This entry records a search for the isotropic strain at which InN (wurtzite) attains a pressure of 11.9 GPa to within 1.0 GPa, using PBEsol in the unnamed code. For this question the available runs cover -5.62, -4.52, -2.54, -1.99, -1.37, -1.1, +0.44 and +0.52 % only.

The first run, at +0.52 %, gives −2.0 GPa. The value so far is too low, and since compressing the lattice raises the pressure, the next setting to try is −1.99 %, which gives 9.4 GPa. By a linear estimate from the last two runs, the target should lie near −2.540 %. Using the closest available setting, −2.54 %, gives 12.5 GPa. The result lies within the allowed deviation from the target, so the search ends after three runs.